## Search among crystals that contain tantalum for a given density of states near the Fermi level

Target: a density of states near the Fermi level of 0.50 states/eV per atom, within 0.02 states/eV per atom, among 8 crystals that contain tantalum. Each candidate is calculated in turn with revPBE in Quantum ESPRESSO 7.5. The geometries used here come from an earlier relaxation with LDA. For guidance, the already known mean atomic mass of every candidate is tabulated below.

| candidate | structure | mean atomic mass (u) |
|---|---|---|
| Zr2Ta2SiC3 | R3m | 76.1 |
| TaNbAlMo3 | Cmm2 | 98.1 |
| Ba2TaBiO6 | P4/mmm | 76.1 |
| TaNbNiMo3 | Cmm2 | 103.4 |
| TaNbAgMo3 | Cmm2 | 111.6 |
| TiTaNbMo3 | Cmm2 | 101.6 |
| TaNbWMo3 | Cmm2 | 124.3 |
| Ta2Nb2SiC3 | R3m | 76.5 |

Previous results for crystals that contain tantalum indicate that a higher mean atomic mass mostly comes with a higher density of states near the Fermi level. Candidates were chosen with this in mind.

1. First candidate: TiTaNbMo3. Result: 0.90 states/eV per atom.
2. Above target, so the next candidate has a lower mean atomic mass: Zr2Ta2SiC3 at 76.1 u, giving 0.32 states/eV per atom.
3. The result is too low, so a crystal with a higher mean atomic mass is taken next: TaNbAlMo3, with 98.1 u. It gives 0.50 states/eV per atom.

This crystal is the one sought, and the search ends.